Goal: find the strain along [010] under uniaxial stress at which AlGa5P4N2 (Cm) has a minimum direct gap of 0.89 eV (±0.01 eV). All runs used HSE06@PBE in GPAW 26.7.0. Relaxation was done separately, with PBEsol. Runs are only available at -3, -2, -1 and 0 %.

A first run at 0 % gives 1.09 eV. The value from the first run, at the edge of the available settings, is too high. That leaves one direction only, and -1 % gives 1.03 eV.

A straight line through the last two runs reaches the target at about -3.3 %. The nearest available setting is -3 %, which gives 0.89 eV. That meets the target of 0.89 eV within the tolerance, so no further runs are needed.

The table lists every run from above in the order it was made.

```
strain (%)  minimum direct gap (eV)
0                              1.09
-1                             1.03
-3                             0.89
```